For LiAl (Fd-3m), we seek the pressure that brings the density to 2.34 g/cm³, allowing a deviation of 0.03 g/cm³. The values come from UPET calculations with PET-MAD-S 1.6. Calculations are available at 0, 5, 10, 15 and 20 GPa and at no other settings.

The first run, at 10 GPa, gives 2.10 g/cm³. It is known that pressure raises the density. Given a value that is too low, the search turns to 15 GPa, where the result is 2.23 g/cm³. The linear estimate from the last two runs is about 19.2 GPa, and the nearest available setting, 20 GPa, yields 2.34 g/cm³. The run at 20 GPa gives 2.34 g/cm³, which meets the target. In all, three runs were needed.

For reference, the table below lists every run in the sequence in which it was made.

```
pressure (GPa),density (g/cm³)
10,2.10
15,2.23
20,2.34
```